At what pressure does the lattice parameter a of LiO (P6_3/mmc) come to 3.0751 Å, within 0.0030 Å? This is settled by calculations with BLYP+D3(BJ) in SIESTA. Calculations are available only at 0, 1.5, 3, 4.5 and 6 GPa.

A first calculation at 0 GPa gives 3.1119 Å.
It is known that pressure usually shortens the lattice parameters. As the current value is too high, the next run uses 1.5 GPa and gives 3.0927 Å.
Drawn through the last two runs, a straight line meets the target at about 2.9 GPa. The next run is at 3 GPa, the nearest setting, and gives 3.0747 Å.
This is close enough to the target, and three runs suffice.

The runs described above are listed below in the order in which they were made.

```
pressure (GPa)	a (Å)
0	3.1119
1.5	3.0927
3	3.0747
```